**Thickness of a hydrogen-capped film with (001) faces as a control on the electron affinity of SiGe (Pmma)**

We sought the thickness of a hydrogen-capped film with (001) faces at which the electron affinity of SiGe (Pmma) reached 3.79 eV to within 0.01 eV, using PBE calculations in GPAW. Only the settings 5.6, 11.2, 16.8 and 22.4 Å were accessible to the calculations.

We started at 22.4 Å, which gave 3.83 eV. With the first run at one end of the range and its value too high, the remaining settings all lay on one side. We ran 11.2 Å next and obtained 3.66 eV. The results at 11.2 Å and 22.4 Å bracketed the target. A run at 16.8 Å, between the two, gave 3.80 eV. The value was within the tolerance, which ended the search.